Tuning the density of states near the Fermi level of WSiGe (I4mm) by share of Ge replaced by Pd

The question for WSiGe (I4mm) is which share of Ge replaced by Pd puts its density of states near the Fermi level at 0.20 states/eV per atom, allowing 0.03 states/eV per atom either way. We find out with PBE calculations in VASP. Only the settings 0, 33.3, 66.7 and 100 % were available for the calculations.

The first run, at 66.7 %, gives 0.69 states/eV per atom. This is too high, but a single point does not show the direction, so we make a second run at 33.3 %. The result is 0.54 states/eV per atom. The last step went the right way but not far enough, so we go further, to 0 %. It gives 0.21 states/eV per atom. Since the result now agrees with the target within the tolerance, no further runs are needed.